VASP calculations with PBEsol guide the search. The target is a surface energy of 1.136 J/m² for ScAlN2 (P4/mmm), within 0.004 J/m². We vary the thickness of a film with (110) faces. We can run the calculation only at 4.3, 8.6, 12.9 and 17.2 Å.

Run one uses 12.9 Å and yields 1.126 J/m². We fall short of the target. A second run at 8.6 Å shows the direction. It gives 1.136 J/m². This is close enough. We end the search here.